Among 12 crystals that contain tungsten, one with a formation energy of -2.60 eV/atom within 0.09 eV/atom is sought. Each candidate is calculated separately using r2SCAN in GPAW.

The table lists the mean atomic mass of the candidates, which is already available.

```
candidate,mean atomic mass (u)
W2SiGeTe8 (Pmmm),124.1
V2W2Si5Ge3 (Pm),69.0
Cd3WN4 (Pmn2_1),72.1
Ti2TaRu4W (P4/mmm),108.1
KWN2F (P4/mmm),54.0
WAs2 (Cmc2_1),111.2
Nb3Al2W3C4 (P3m1),77.7
WS (WC type),108.0
W3MoO12 (Pmmm),52.5
TiWO5 (Pmn2_1),44.5
TaW3Si8 (Immm),79.8
Ti2WSi5Ge (C2),54.7
```

Among crystals that contain tungsten, a higher mean atomic mass has mostly gone together with a higher formation energy in earlier results, and the choice was made accordingly.

The first candidate is Cd3WN4, with a formation energy of -0.12 eV/atom. Too high a value calls for a lower mean atomic mass. The next candidate, TiWO5 with 44.5 u, gives -2.64 eV/atom. With this result the search is complete: this crystal is the one required.